Among 9 crystals that contain calcium, the aim is to find one whose effective hole mass is 0.21 mₑ, within 0.03 mₑ. Each candidate is calculated in turn with mTASK using VASP 6.6.1. The geometries come from an earlier relaxation with r2SCAN.

The candidates and their band gap, as found in earlier calculations, are as follows.

| candidate | band gap (eV) |
|---|---|
| CaMg2BiN (P4/mmm) | 0.872 |
| Ca6Si2SO (C2/m) | 1.643 |
| Ca3SiS (Imma) | 1.726 |
| Ca3SiO (Imma) | 0.981 |
| CaMg2SbN (P4/mmm) | 1.250 |
| CaMg2PN (P4/mmm) | 1.718 |
| Ca5SeS4 (C2/m) | 4.080 |
| CaMg2AsN (P4/mmm) | 1.442 |
| Ca2HgC3N6 (C2/m) | 2.183 |

The choice is guided by a trend seen in earlier results for crystals that contain calcium: those with a larger band gap mostly show a larger effective hole mass. First, Ca2HgC3N6 is calculated. Its effective hole mass is 0.91 mₑ. To bring the value down, a crystal with a smaller band gap is chosen: Ca3SiO, at 0.981 eV. It gives 0.19 mₑ. This is the crystal the search was looking for, found after two runs.